We want to find the biaxial strain in the (001) plane at which LiAlO2 (P4_12_12) has an in-plane stress of -0.94 GPa, give or take 0.20 GPa. To get there we run PBE calculations in SIESTA 5.4.2. The list of possible settings is short: -1.6, -0.8, +0.8 and +1.6 %. Nothing outside that list can be run.

First we try +1.6 %. The result is 2.20 GPa.

The result is too high. It helps to recall that more stretching needs more tensile stress. Following that, we try -0.8 %, which gives -1.01 GPa.

That is within the tolerance, and the search stops after two runs.